For FeCoNi2 (Pmm2), we need the biaxial strain in the (100) plane at which its density comes to 8.75 g/cm³ within 0.02 g/cm³. We find it with MACE-MPA-0 runs in MACE. The available settings are -2.4, -1.2, 0, +1.2 and +2.4 %, and runs are limited to these.

Starting at −2.4 %, the calculation yields 8.79 g/cm³. So far the result is too high. Given that stretching a crystal usually lowers its density, −1.2 % is the natural next step, and it gives 8.69 g/cm³. No setting reaches the target. −2.4 % and −1.2 % are neighbours, and 8.75 g/cm³ lies between their results, yet neither falls within the tolerance. The closest is −2.4 %, with 8.79 g/cm³, and a straight line between the two results meets the target at about −1.9 %.